We seek, among 16 crystals of four elements, a crystal whose density equals 2.9 g/cm³ to within 0.2 g/cm³. Each candidate is computed in turn with PBE in ABINIT. Known values of mean atomic mass for all candidates are given in the following table.

| candidate | structure | mean atomic mass (u) |
|---|---|---|
| GeBi2Te2Se2 | I-4m2 | 129.1 |
| AlIn2SbAs2 | P3m1 | 88.0 |
| HgSiBiN | P3m1 | 112.9 |
| SrCaTi2O6 | P4/mmm | 31.9 |
| In6SbAs2P3 | P3m1 | 87.8 |
| NaHf2BiO6 | P4mm | 68.5 |
| ZrInCN | P4/mmm | 58.0 |
| Al2Ga4Sb3P3 | P-4m2 | 65.9 |
| MgHgTeSe | R3m | 107.9 |
| HgSiSbN | P3m1 | 91.1 |
| GaIn3As2P2 | Cm | 78.2 |
| CsKSnCl6 | F-43m | 55.9 |
| HgSiAsN | P3m1 | 79.4 |
| LiMgPdSn | F-43m | 64.1 |
| Na6SbPS8 | P-4 | 34.2 |
| MgZnGe2O6 | R3 | 33.1 |

The choice of candidates relies on a trend from earlier results for crystals of four elements: a higher mean atomic mass mostly goes with a higher density.

The calculation for Al2Ga4Sb3P3 comes first and returns 4.4 g/cm³.

Next is Na6SbPS8, whose mean atomic mass of 34.2 u is lower. Its result is 2.4 g/cm³.

Since the value is too low, CsKSnCl6 is tried next, having a higher mean atomic mass of 55.9 u. It yields 2.9 g/cm³.

With this, the crystal sought is found after three runs.